For AlCuCl4 (P2/m), the uniaxial stress is to be brought to −0.316 GPa within 0.060 GPa by choosing the strain along [100] under uniaxial stress. Runs use PBE+D3(BJ) in VASP 6.6.1. Calculations are limited to -2.4, -1.2, +1.2 and +2.4 %.

First run at +2.4 %: the result is 0.515 GPa. So far the result is too high. It is known that more stretching needs more tensile stress. The search therefore moves to −1.2 %, which gives −0.312 GPa. That meets the target of −0.316 GPa within the tolerance, so no further runs are needed.